# Determination of the shear strain between [001] and [100] at which In (I4/mmm) attains a target mean nearest-neighbour distance

To locate the shear strain between [001] and [100] giving a mean nearest-neighbour distance of 3.2475 Å (within 0.0030 Å) for In (I4/mmm), a series of PBEsol calculations was run in VASP. The grid of settings comprised 0, +1.5, +3 and +4.5 % only.

The first run, at 0 %, gave 3.2814 Å. A value that was too high came from the first run, which used an extreme setting. The remaining settings all lay on one side, so +3 % was taken next, with a result of 3.2467 Å. The result met the target of 3.2475 Å within the tolerance, so no further runs were made.